Tuning the electron affinity of GeO2 (rutile) through the thickness of a film with (100) faces

The electron affinity of GeO2 (rutile) should come to 6.210 eV, within 0.010 eV. I searched for the thickness of a film with (100) faces that does this, using PBE+D3(BJ) in VASP 6.6.1. The structures were relaxed first, with PBEsol. These calculations used them as they were. Keep in mind that the settings are limited to 6.6, 8.9, 11.1 and 13.3 Å.

At 6.6 Å, the result was 6.031 eV. Since the first setting sits at the edge of the range and fell short, only one direction is open. I ran 11.1 Å next. The result is 6.213 eV. This lies within the tolerance of the target. The search took two runs.